The task: find the strain along [001] under uniaxial stress that gives Al6AsP5 (Cm) a transverse strain of -0.5 %, within 0.1 %. We use r2SCAN in VASP. Only the settings -2, -1, +1 and +2 % are available for a run, and the search stays within them.

We start at -1 % and obtain 0.3 %. The current result is too high. Since a crystal that is stretched in one direction usually shrinks across it, the next run moves to +1 %, which gives -0.2 %. A straight line through the last two runs reaches the target at about +2.2 %. The nearest available setting is +2 %, and it gives -0.5 %. This meets the target of -0.5 % within the tolerance, after three runs in total.